Here the task is to pick, out of 9 films that contain hafnium, one whose density of states near the Fermi level is 0.759 states/eV per atom, within 0.020 states/eV per atom. Each candidate is run separately with r2SCAN in the unnamed plane-wave code.

Based on earlier calculations, the candidates have the following mean nearest-neighbour distance:

```
candidate        crystal structure                    film  mean nearest-neighbour distance (Å)
Hf4CdAu(110)                     –  9 Å, Cd at the surface                               2.8685
Y4HfN5(110)                   I4/m                  16.0 Å                               2.2888
Hf4CuAuPt2(110)                  –  9 Å, Au at the surface                               2.7554
Hf2TiCN2(010)                 Imm2                   6.8 Å                               2.1691
HfTa3NbC5(100)                   –  9 Å, Hf at the surface                               2.1327
HfTiSi2Ge2(110)               F222                   6.4 Å                               2.5054
ScHfCu2(110)                P4/mmm                   9.0 Å                               2.6299
HfTiGa2As2(100)                 C2                   8.9 Å                               2.6254
HfTaNbC3(100)                 Imm2                   9.5 Å                               2.1605
```

To pick the next candidate, it helps that earlier results for films that contain hafnium show the density of states near the Fermi level mostly rising with the mean nearest-neighbour distance: a larger mean nearest-neighbour distance tends to mean a higher density of states near the Fermi level. Starting with HfTaNbC3(100), the result is 0.301 states/eV per atom. Since the result is below the target, I picked ScHfCu2(110), with a larger mean nearest-neighbour distance of 2.6299 Å, and got 0.753 states/eV per atom. It falls within the tolerance, so the crystal has been found.